# Search over pressure for the target mean nearest-neighbour distance of Ta4VC5 (C2/m)

For Ta4VC5 (C2/m), we vary the pressure and calculate the mean nearest-neighbour distance with PBE in VASP until it meets 2.1694 Å, within 0.0008 Å. We can run calculations only at 0, 3, 6 and 9 GPa.

The search begins at 9 GPa, with a result of 2.1591 Å. The current result is too low, and pressure usually brings the atoms closer together. The next run therefore uses 3 GPa and yields 2.1699 Å. The target of 2.1694 Å is met within the tolerance, so no further run is needed. An interpolation between the runs places a value of exactly 2.1694 Å near 3.28 GPa.